You wanted to know at which biaxial strain in the (001) plane AlAs (zinc blende) has a mean nearest-neighbour distance of 2.495 Å, to within 0.001 Å. I ran PBE in VASP 6.6.1 at several settings to find out. Keep in mind that the calculations can only be done at -1.5, -0.75, 0, +0.75 and +1.5 %.

First I tried 0 % and got 2.482 Å. With the current value too low, and given that stretching a crystal usually moves its atoms apart, the sensible next step was +0.75 %. It produced 2.489 Å. The last two runs, joined by a straight line, point to roughly +1.39 %. I used +1.5 %, the closest available, and it gave 2.495 Å. This lands close enough to the target of 2.495 Å, and the search ended after three runs.